I want to find the pressure at which Si5Ge2C3 (R3m) has a density of 4.00 g/cm³, to within 0.02 g/cm³. The runs use PBEsol in VASP. The calculations can be set up at 0, 2.5, 5 and 10 GPa, and at no other settings.

Starting at 2.5 GPa, the calculation gives 4.03 g/cm³.

So far the result is too high. It is known that pressure raises the density. That points to 0 GPa as the next setting, and it gives 3.95 g/cm³. The search ends without a match. The target of 4.00 g/cm³ lies between the results of 0 GPa and 2.5 GPa, which are neighbours among the available settings, yet both fall outside the tolerance. 2.5 GPa comes closest, at 4.03 g/cm³. Interpolating linearly between the two gives about 1.6 GPa for the target.